Target: a volume per atom of 22.95 Å³ for CaHgAs (P-62m), within 0.08 Å³. I vary the share of As replaced by P and calculate with PBEsol, using VASP. I can only run the calculation at 0, 33.3, 66.7 and 100 %.

I begin with 100 % and get 21.90 Å³. I started at one end of the available settings and the value was too low. Every remaining setting lies on one side. With 66.7 % the value is 22.43 Å³. A linear estimate gives about 34 %. I take 33.3 %, the nearest setting, and get 22.97 Å³. That is within the tolerance, so I stop here.

The runs described above, in the order they were made:

| share replaced (%) | volume per atom (Å³) |
|---|---|
| 100 | 21.90 |
| 66.7 | 22.43 |
| 33.3 | 22.97 |